We have 13 aluminium-doped crystals and want one with a substitution energy of 7.3 eV, give or take 0.1 eV. The substitution energy is obtained from PET-MAD-S 1.6+D3(BJ) calculations in UPET, for one candidate after another. For reference, the table below lists the change in volume per atom of every candidate, taken from earlier calculations.

```
candidate    crystal structure                      defect  change in volume (%)
Sc2Ga3InN6                  Pm  Al-doped, cell of 24 atoms                -0.918
Sr2HfSnO6                 I4/m  Al-doped, cell of 40 atoms                -2.173
Ga5SbAs4                   R3m  Al-doped, cell of 30 atoms                 0.002
ZnCd3Te2Se2               P3m1  Al-doped, cell of 32 atoms                -1.083
Zn3Cd3TeS5                P3m1  Al-doped, cell of 36 atoms                 0.809
CdHg3Te4                  Pmm2  Al-doped, cell of 32 atoms                -0.727
Cd5HgS6                     Pm  Al-doped, cell of 24 atoms                -2.153
Zn5HgSe3S3                P3m1  Al-doped, cell of 36 atoms                 0.119
C                      diamond  Al-doped, cell of 54 atoms                 3.487
Ga3AgAs2Se2              P-4m2  Al-doped, cell of 32 atoms                -0.072
Si5GeN8                    I-4  Al-doped, cell of 28 atoms                 1.361
GaIn4Sb3As2                 Cm  Al-doped, cell of 30 atoms                -1.202
In4TeSe2S                 P3m1  Al-doped, cell of 32 atoms                -1.107
```

For aluminium-doped crystals, previous results suggest that the substitution energy is mostly higher where the change in volume per atom is larger. The choice is guided by this.

Our first choice is Al-doped GaIn4Sb3As2. Its substitution energy is -0.2 eV. Too low. The next candidate, Al-doped C, has a larger change in volume per atom (3.487 %) and gives 7.3 eV. This is the crystal we were looking for, and the search ends here.